## Screening crystals of space group I4_1/amd that contain oxygen for a given minimum direct gap

The task is to find, among 9 crystals of space group I4_1/amd that contain oxygen, one with a minimum direct gap within 0.1 eV of 4.9 eV. Each candidate requires a separate vdW-DF-C09 calculation in SIESTA. The table lists the volume per atom of each candidate as obtained in earlier calculations.

```
candidate  volume per atom (Å³)
ZrSiO4                   10.956
HfO2                     13.925
ZrO2                     14.313
TiO2                     11.356
BaCu2O2                  16.129
SrCu2O2                  14.278
SnO2                     14.369
CaCu2O2                  12.762
SiO2                      8.760
```

In earlier results for crystals of space group I4_1/amd that contain oxygen, the minimum direct gap mostly falls as the volume per atom rises: a larger volume per atom goes with a smaller minimum direct gap. The candidates are chosen accordingly.

Run 1: HfO2, 4.6 eV.

Since the value lies below the target, TiO2 is chosen for its smaller volume per atom of 11.356 Å³. It yields 2.4 eV.

Contrary to the guide, TiO2 moves the result away from the target. The volume per atom is therefore not the only factor, and the search goes on. Since the value lies below the target, SiO2 is chosen for its smaller volume per atom of 8.760 Å³. It yields 6.4 eV.

Since the value lies above the target, ZrSiO4 is chosen for its larger volume per atom of 10.956 Å³. It yields 4.9 eV.

With this result the crystal matches the target of 4.9 eV within the tolerance, and the search stops.